The aim here is to find the share of Mg replaced by Cd that gives Mg2ZnO3 (P-3m1) a band gap of 2.9 eV, within 0.1 eV. All runs use HSE06+D3(BJ)-ATM, in the unnamed code. These calculations start from structures relaxed with PBEsol. The calculations cover only the settings 0, 25, 50 and 75 %.

A first run is made at 75 %. The result is 1.8 eV.

The opening run used the extreme setting at one end. Its result was too low. So the search moves inward to 50 %. This gives 2.7 eV.

The target is not yet reached, though the step went the right way. The next run at 25 % gives 3.2 eV.

The search ends without a match. 25 % and 50 % are adjacent settings, and their results bracket 2.9 eV. Neither is close enough. 50 % comes closest, at 2.7 eV. Between the two, a straight line crosses 2.9 eV at about 40 %.